Among 12 crystals that contain phosphorus, the search is for a crystal with a maximum zone-centre phonon frequency without LO shift of 291.58 cm⁻¹, within 20.00 cm⁻¹, and the candidates are taken one by one and calculated with r2SCAN+D3(BJ) using VASP.

Earlier calculations have already provided the mean nearest-neighbour distance for every candidate, and these values are collected below.

| candidate | mean nearest-neighbour distance (Å) |
|---|---|
| P2Te2Se (R-3m) | 2.6977 |
| BPS4 (I222) | 1.9512 |
| P2O3 (Fd-3m) | 1.6512 |
| Mg3P2 (P-3m1) | 2.5628 |
| In3As2P (Imm2) | 2.5764 |
| InP (zinc blende) | 2.5450 |
| Ga3SbAsP (Imm2) | 2.4500 |
| Al3GaSb2P2 (P-4m2) | 2.4798 |
| GePBr (P6_3mc) | 2.5154 |
| AlPS4 (I222) | 2.0827 |
| In3Sb2P (Imm2) | 2.6429 |
| BP (wurtzite) | 1.9491 |

Among crystals that contain phosphorus, a larger mean nearest-neighbour distance has mostly gone together with a lower maximum zone-centre phonon frequency without LO shift in earlier results, which provides a guide for the search. The first candidate is GePBr, and its maximum zone-centre phonon frequency without LO shift is calculated to be 360.73 cm⁻¹. Because the value exceeds the target, In3Sb2P is tried next, since its mean nearest-neighbour distance of 2.6429 Å is larger. It returns 308.89 cm⁻¹. With this result, the crystal in question is identified as the one that was sought, after two runs in total.